**Identification of a crystal with a specified maximum gap near the Fermi level among bismuth-doped crystals**

The maximum gap near the Fermi level of 11 bismuth-doped crystals is computed candidate by candidate at the r2SCAN level in the unnamed plane-wave code until a value of 2.0 eV within 0.1 eV is obtained. The following table lists the candidates together with their change in volume per atom, taken from earlier calculations.

<table>
<tr><th>candidate</th><th>crystal structure</th><th>defect</th><th>change in volume (%)</th></tr>
<tr><td>SiN2</td><td>Pa-3</td><td>Bi-doped, cell of 48 atoms</td><td>4.8</td></tr>
<tr><td>CaTiGeO5</td><td>C2/c</td><td>Bi-doped, cell of 32 atoms</td><td>2.4</td></tr>
<tr><td>AuSbTe</td><td>C2/c</td><td>Bi-doped, cell of 36 atoms</td><td>-1.0</td></tr>
<tr><td>BaAu2SnS4</td><td>C222_1</td><td>Bi-doped, cell of 32 atoms</td><td>0.3</td></tr>
<tr><td>YScSi2O7</td><td>C2</td><td>Bi-doped, cell of 33 atoms</td><td>4.4</td></tr>
<tr><td>SiS2</td><td>I-42d</td><td>Bi-doped, cell of 48 atoms</td><td>3.0</td></tr>
<tr><td>HfSn3S8</td><td>R-3m</td><td>Bi-doped, cell of 48 atoms</td><td>3.0</td></tr>
<tr><td>SiGe6</td><td>R-3m</td><td>Bi-doped, cell of 42 atoms</td><td>2.4</td></tr>
<tr><td>Ga4GeSb2Se</td><td>I-42m</td><td>Bi-doped, cell of 40 atoms</td><td>0.5</td></tr>
<tr><td>Zn3TeSeS</td><td>P3m1</td><td>Bi-doped, cell of 36 atoms</td><td>2.6</td></tr>
<tr><td>CdHg4Te5</td><td>I-4m2</td><td>Bi-doped, cell of 30 atoms</td><td>2.8</td></tr>
</table>

In previous results for bismuth-doped crystals, the change in volume per atom and the maximum gap near the Fermi level tend to rise together, so a larger change in volume per atom is taken to indicate a larger maximum gap near the Fermi level when candidates are selected.

Bi-doped SiGe6 is calculated first and gives 0.3 eV.

As the result is too low, Bi-doped SiN2 is calculated next, its change in volume per atom of 4.8 % being larger. It yields 2.0 eV.

This crystal is therefore the one sought, and the search was ended after two runs.